**Finding a crystal with a chosen electron affinity among films with (11-20) faces**

The aim is to find, among 13 films with (11-20) faces, one whose electron affinity comes to 3.81 eV, within 0.10 eV. I ran PBEsol in GPAW 26.7.0 for one candidate at a time.

From earlier calculations I already have the band gap of every candidate. They are listed here:

```
candidate         crystal structure                     film  band gap (eV)
GaBAs2(11-20)                   R3m                    3.7 Å          1.383
InAs(11-20)                wurtzite                   12.9 Å          0.707
CdPbTeSe(11-20)                 R3m                    8.5 Å          0.833
AlSb(11-20)                       –  11 Å, Sb at the surface          1.088
LiScS2(11-20)                 P-6m2                   13.0 Å          1.295
HgCdSe2(11-20)                 P3m1                    8.7 Å          1.119
ZnSiSbAs(11-20)                 R3m                    4.1 Å          0.916
Y2SO2(11-20)                  P-3m1                    5.6 Å          2.062
TaAgO3(11-20)                  R-3c                   11.0 Å          1.852
ScAlN2(11-20)                  R-3m                    9.1 Å          0.836
SiSnC2(11-20)                   R3m                    6.6 Å          0.439
AlIn2Sb2N(11-20)               P3m1                    8.3 Å          0.238
Cs2BrCl(11-20)                 R-3m                    5.0 Å          4.272
```

The choice of candidates follows earlier results for films with (11-20) faces: there, those whose band gap is larger mostly have an electron affinity that is smaller. First I calculated AlIn2Sb2N(11-20) and got 4.54 eV. The result was above the target, so the next run was ZnSiSbAs(11-20), with its larger band gap of 0.916 eV. It gave 4.32 eV. A linear estimate from the last two results points to a band gap of about 2.488 eV. Among those left, Y2SO2(11-20) with 2.062 eV comes closest, and its result was 2.14 eV. A straight line through the last two results puts the target at a band gap of about 1.184 eV. Of the candidates left, HgCdSe2(11-20) comes nearest with 1.119 eV, and it gave 4.52 eV. From a linear estimate through the last two results, the target lies near a band gap of 1.400 eV. The closest remaining candidate is GaBAs2(11-20), at 1.383 eV. It gave 4.13 eV. The last two results place the target at a band gap of about 1.600 eV on a straight line. Nearest among the remaining crystals is TaAgO3(11-20) (1.852 eV), which gave 3.82 eV. With this result within the tolerance, the search is over after six runs, and this is the crystal I was after.